Finding the strain along [110] under uniaxial stress that gives NaCuSe (P4/nmm) the wanted density

We look for the strain along [110] under uniaxial stress at which NaCuSe (P4/nmm) has a density of 4.89 g/cm³, within 0.01 g/cm³, and run PET-MAD-S 1.6 calculations in UPET 0.3.1 to find it. We pick the answer from -2.4, -1.2, 0, +1.2 and +2.4 %, because those are the only settings we can run.

We begin with 0 %, which gives 4.93 g/cm³.

With the value too high, we turn to +1.2 %, because stretching a crystal usually lowers its density. This run gives 4.91 g/cm³.

Fitting a straight line to the last two runs puts the target near +2.4 %. We take +2.4 %, the closest setting, which yields 4.89 g/cm³.

This meets the target of 4.89 g/cm³ within the tolerance, which ends the search after three runs.